## Matching a required volume per atom within crystals that contain zinc

The task is to find, among 15 crystals that contain zinc, one whose volume per atom is 16.801 Å³ within 0.600 Å³. The volume per atom comes from LAK calculations in VASP, run for one candidate at a time.

The mean atomic mass is already known for every candidate and is listed below.

| candidate | mean atomic mass (u) |
|---|---|
| Zn2TeSe (P-4m2) | 84.3 |
| MgZnO2 (P4/mmm) | 30.4 |
| Zn2SeS (P3m1) | 60.4 |
| MgZn2SeS2 (P3m1) | 49.7 |
| ZnS (rock salt) | 48.7 |
| TiZn3 (Cu3Au type) | 61.0 |
| CsZnAs (P-6m2) | 91.1 |
| ZnS (wurtzite) | 48.7 |
| ScZnAlSnN4 (Pm) | 39.0 |
| Zn3HgSe2S2 (P3m1) | 77.3 |
| ZnSn2O3 (C2/m) | 58.5 |
| K2ZnH4 (I4/mmm) | 21.1 |
| Mg3Ti2ZnSi2O12 (P1) | 24.1 |
| Zn5TeSeS3 (Imm2) | 63.0 |
| ZnPt3 (Cu3Au type) | 162.7 |

For crystals that contain zinc, earlier results link a higher mean atomic mass to a larger volume per atom in most cases. This is used to pick the next candidate.

For ScZnAlSnN4, the first candidate, the result is 13.278 Å³.

The last result lies below the target. Going to a higher mean atomic mass, the choice is ZnSn2O3 with 58.5 u, giving 17.101 Å³.

With this result inside the tolerance, the search is complete after two runs.